This brief looks among 9 sheets that contain oxygen for one with an electron affinity of 1.19 eV, with a tolerance of 0.20 eV. Runs use HSE06@PBE in GPAW, one candidate at a time. Before these calculations, all structures were relaxed with PBEsol. For each candidate, the band gap is already known from earlier calculations:

| candidate | band gap (eV) |
|---|---|
| CdPb5O6 | 3.3 |
| In2Cd2O5 | 2.0 |
| Sb2BrClO2 | 2.8 |
| Hf2SnO6 | 5.2 |
| SnO2 | 4.4 |
| AlHO2 | 5.9 |
| ZnAl2O4 | 3.7 |
| ZnSeO4 | 3.4 |
| WMoO4 | 1.9 |

I rely on a trend from earlier results for sheets that contain oxygen: those whose band gap is larger mostly have an electron affinity that is smaller. The first candidate is Hf2SnO6, and its electron affinity comes out as 4.07 eV. Too high. I pick AlHO2, with a larger band gap of 5.9 eV, and get 1.12 eV. This crystal meets the target, which ends the search after two runs.